The aim was to find, among 12 sheets that contain tungsten, a crystal with an electron affinity of 3.84 eV within 0.07 eV. Calculations used PBE+D3(BJ) in GPAW 26.7.0, one candidate after another.

We list below the band gap of each candidate. The values come from earlier calculations.

\begin{tabular}{lrr}
\hline
candidate & form & band gap (eV) \\
\hline
WMoO4 & 3 layers & 0.89 \\
Au2WS4 & 3 layers & 0.81 \\
WMo2Se2S4 & single layer & 1.70 \\
W2MoS6 & single layer & 1.82 \\
TiWMoS6 & single layer & 0.33 \\
Cu2WS4 & 3 layers & 1.48 \\
W2SeS3 & single layer & 1.82 \\
WS2 & turned 180°, S over a hollow & 1.43 \\
ZnWO4 & single layer & 3.54 \\
WMoSe4 & 5 layers & 0.87 \\
WMo2Se6 & single layer & 1.55 \\
W3MoS8 & single layer & 1.82 \\
\hline
\end{tabular}

For sheets that contain tungsten, earlier results show that the electron affinity is mostly smaller where the band gap is larger. The search made use of this.

W2SeS3 was calculated first. It gives 3.67 eV. The result falls short of the target. WMo2Se6, with its smaller band gap of 1.55 eV, gives 3.67 eV. To raise the result, we chose WS2, whose band gap is smaller (1.43 eV). This gives 3.86 eV. This crystal meets the target of 3.84 eV, and the search ends.